To determine the share of In replaced by Pb at which In2Ru (P4/mmm) attains a density of 11.16 g/cm³, within 0.20 g/cm³, a series of r2SCAN+SOC calculations was carried out in the unnamed plane-wave code. Only the settings 0, 25, 50, 75 and 100 % can be examined, as the runs are restricted to these values.

The search begins at 50 %, where the value is 10.43 g/cm³. To learn how the value responds, a second run at 25 % follows the first, too low, result. It gives 9.68 g/cm³. The straight line connecting the two latest results crosses the target at about 74 %, and the nearest available choice, 75 %, gives 11.17 g/cm³. This is close enough to the target of 11.16 g/cm³, and the search ended after three runs.